The task is to find, among 10 crystals of space group C2/c, a crystal with a band gap of 2.29 eV to within 0.10 eV. Each candidate is calculated in turn with LDA in Quantum ESPRESSO. Before these calculations, the structures had been relaxed with PBEsol.

Each candidate's mean atomic mass, already known, appears in the table below.

```
candidate  mean atomic mass (u)
CsReN2F2                     64
TiSiGe                       50
CdSe2O5                      44
NaLiV2O6                     23
ZrHf3O8                      63
ScInSi2O7                    30
SbO2                         51
CaTiSiO5                     25
MgSiO3                       20
CsSbO2                       72
```

For crystals of space group C2/c, earlier results indicate that the band gap is mostly smaller where the mean atomic mass is higher, and the search made use of this.

Starting with CsReN2F2, the calculated band gap is 1.08 eV. Since the result lies below the target, we turn to a crystal with a lower mean atomic mass, namely SbO2 (51 u), which yields 2.23 eV. This crystal therefore meets the target of 2.29 eV, which completes the search after two runs.